# Mean nearest-neighbour distance of Ag (fcc) as a function of pressure, and where it meets the target

Using PBEsol in the unnamed code, I looked for the pressure that brings the mean nearest-neighbour distance of Ag (fcc) to 2.834 Å, to within 0.002 Å. I should say that runs are possible at 0, 1.5, 3 and 4.5 GPa and at nothing in between.

The first run was at 1.5 GPa, with a result of 2.854 Å.

The value so far is too high. Since pressure usually brings the atoms closer together, the next setting belongs on the side that corrects this, so I tried 3 GPa, which gives 2.843 Å.

Drawing a straight line through the last two results puts the target at roughly 4.2 GPa. The closest setting I could use was 4.5 GPa, and it gave 2.833 Å.

This result is close enough to 2.834 Å, so no further runs are needed. The search took three runs in total.